Goal: a minimum direct gap of 0.4 eV, to within 0.1 eV. The candidates are 11 crystals that contain aluminium. LDA calculations in ABINIT 10.8.3 are run for one at a time.

Below is the mean nearest-neighbour distance of each candidate, taken from earlier calculations.

```
candidate	mean nearest-neighbour distance (Å)
Sr2TaAlO6 (Fm-3m)	2.06
Al4GaAs5 (Imm2)	2.43
AlN (zinc blende)	1.88
TaAlPt (half-Heusler)	2.58
Al2InN3 (I-4m2)	1.93
Al2SbAs (P-4m2)	2.51
GaAl3N4 (P3m1)	1.88
Al2CO (P-6m2)	1.97
AlInP2 (P3m1)	2.39
Al3SbAs2 (I-4m2)	2.48
YScAlN3 (P3m1)	2.19
```

We can use a trend here. Earlier results for crystals that contain aluminium show that the minimum direct gap is mostly smaller where the mean nearest-neighbour distance is larger. This points to the next candidate. The first candidate is GaAl3N4. Its minimum direct gap comes out at 3.6 eV. Above target, so the search turns to a larger mean nearest-neighbour distance. TaAlPt has 2.58 Å and gives 0.5 eV. It meets the tolerance. This crystal is the answer, found after two runs.